Target: a density of 5.87 g/cm³ for BaTiO3 (cubic perovskite), within 0.01 g/cm³. Variable: strain along [001] under uniaxial stress. Method: PBE in VASP. Runs are available only at -1, 0, +1 and +2 %.

First run, at 0 %: 5.90 g/cm³. The value is too high. Since stretching a crystal usually lowers its density, the next setting is +2 %, which gives 5.85 g/cm³. By a linear estimate the target lies at about +1.2 %. The next run is at the nearest available setting, +1 %: 5.87 g/cm³. The target is 5.87 g/cm³, and this result is within tolerance. The search ends after three runs.